The aim was to find which of 9 point defects in crystals that contain bismuth has a maximum gap near the Fermi level of 1.470 eV, within 0.080 eV. Candidates were calculated one after another using PBE in the unnamed code.

The change in volume per atom of each candidate is known from earlier calculations and is listed below.

```
candidate   crystal structure                      defect  change in volume (%)
GaBiO3                    R3c                     16.7% N                   1.6
BiSbTe2Se                 P-1  Cl-doped, cell of 30 atoms                   0.1
NaTi2BiO6                C2/m   F-doped, cell of 30 atoms                   2.9
Al5BiSb4                I-4m2  Te-doped, cell of 50 atoms                   0.6
Na2AgBi3S6               C2/m  Sb-doped, cell of 24 atoms                  −0.7
AlFe2BiO6                  R3  Ti-doped, cell of 40 atoms                  −2.3
NbBiO4                   Pnna  Cl-doped, cell of 48 atoms                   4.5
BiPO5                      Cc  Ge-doped, cell of 42 atoms                  −1.4
Ca2NbBiO6                Amm2   W-doped, cell of 40 atoms                  −0.1
```

Earlier results for point defects in crystals that contain bismuth show that those with a larger change in volume per atom mostly have a larger maximum gap near the Fermi level. This trend guides the choice of candidates. We started with W-doped Ca2NbBiO6, which gave 2.307 eV. Since the value was above the target, we chose a crystal with a smaller change in volume per atom. The choice was Ti-doped AlFe2BiO6, at −2.3 %, which gave 0.520 eV. Drawing a straight line through the last two results gives a change in volume per atom of about −1.1 % for the target. We chose Ge-doped BiPO5, at −1.4 %, and obtained 1.766 eV. After three runs, no candidate met the search criterion. The values obtained, together with the selection rule, place the change in volume per atom of the sought crystal between −2.3 % and −1.4 %. No remaining untested crystal has a change in volume per atom in that range. The nearest value, 1.766 eV, was obtained for Ge-doped BiPO5.